To find the thickness of a film with (110) faces at which CdSe (zinc blende) has a band gap of 1.618 eV (within 0.030 eV), I ran a series of r2SCAN+rVV10 calculations in VASP. The crystal structures had been relaxed with r2SCAN before these calculations. Calculations can only be run at the following settings: 4.3, 6.5, 8.6 and 10.8 Å.

At 4.3 Å, the calculation gives 2.244 eV. Since the starting point was an extreme setting and the result was too high, the search can only move in one direction. The next candidate is 8.6 Å, and it yields 1.742 eV.

Since the previous step helped but did not suffice, 10.8 Å was tried next and gave 1.603 eV. With the result inside the tolerance, the search stops at this point.